A target lattice parameter c of 6.03 Å for Bi2O3 (P-3m1), within 0.01 Å, is approached by varying the pressure, with each run computed using PBE in GPAW. The accessible settings were limited to 0, 1.5, 3 and 4.5 GPa, and no intermediate values were considered.

At 3 GPa, a value of 5.94 Å is obtained. 0 GPa was tried next, because the value so far was too low and pressure usually shortens the lattice parameters. It gave 6.03 Å. With this value, the target of 6.03 Å is reached within the tolerance after two runs, and the search was stopped.